At which biaxial strain in the (001) plane does Cd3SeS2 (P2/m) attain a mean nearest-neighbour distance of 2.7156 Å, within a tolerance of 0.0010 Å? Calculations with PBEsol in VASP are used to answer this. Calculations are available only at the following settings: -2.4, -1.6, -0.8 and 0 %.

Starting at -0.8 %, the value obtained is 2.7092 Å.

With the value too low, the relation that stretching a crystal usually moves its atoms apart determines the side on which to continue. The run at 0 % returns 2.7162 Å.

The result matches the target within the tolerance, and the workflow stops after two runs.

Interpolation between the calculated points places the exact value of 2.7156 Å at approximately -0.069 %.